The question here was which of the 15 crystals that contain cadmium reaches an effective electron mass of 0.197 mₑ to within 0.008 mₑ. I used TASK in GPAW 26.7.0 and calculated the candidates one after the other. The atomic positions and cell shapes come from a relaxation that I had done before with PBEsol.

Earlier calculations give the minimum direct gap for every candidate. I list them below.

| candidate | minimum direct gap (eV) |
|---|---|
| ZnCd2SeS2 (Imm2) | 2.62 |
| Zn2Cd2SeS3 (P3m1) | 2.73 |
| Cd6SeS5 (P3m1) | 2.23 |
| BeCd2SeS2 (Imm2) | 3.10 |
| Al2CdS4 (I-4) | 4.59 |
| Be2Cd2TeSe3 (P3m1) | 2.52 |
| Cd4TeSe2S (P3m1) | 1.39 |
| Ga2CdS4 (I-4) | 3.78 |
| CdS (wurtzite) | 2.72 |
| Cd2HgSeS2 (Imm2) | 1.53 |
| CdCO3 (R-3c) | 5.69 |
| ZnBeCdTe3 (P3m1) | 2.49 |
| Cd2Hg2SeS3 (P3m1) | 0.90 |
| MgCd2SeS2 (Imm2) | 3.24 |
| Cd6TeSe3S2 (P31m) | 2.26 |

My choice was guided by a trend in earlier results for crystals that contain cadmium: those with a larger minimum direct gap mostly also have a larger effective electron mass.

I began the search with Al2CdS4 and obtained 0.353 mₑ. Since the result was above the target, I moved to a smaller minimum direct gap and tried MgCd2SeS2 (3.24 eV), which gave 0.250 mₑ. From a linear estimate based on the last two results, the target should lie near a minimum direct gap of 2.55 eV. The closest remaining candidate was Be2Cd2TeSe3, at 2.52 eV, which gave 0.218 mₑ. A linear estimate from the last two results pointed to a minimum direct gap of about 2.05 eV. I picked Cd6SeS5, with 2.23 eV, as the closest remaining crystal and obtained 0.202 mₑ. So this is the crystal I was searching for, and I stopped at this point.